This section follows a search for the biaxial strain in the (111) plane at which the minimum direct gap of Ge (diamond) equals 0.414 eV within 0.010 eV, using HSEsol in VASP 6.6.1. The geometries entering these calculations come from an earlier relaxation with PBE. We cannot choose the setting freely, because runs are possible only at -1.6, -0.8, 0 and +1.6 %.

The first run, at -0.8 %, gives 0.337 eV.
The result is too low, but from one point we cannot yet see the direction. A second run at +1.6 % gives 0.189 eV.
The linear estimate from the last two runs is about -2.05 %. The nearest available setting is -1.6 %, and there the value is 0.415 eV.
The result therefore meets the target of 0.414 eV within the tolerance, and we end the search.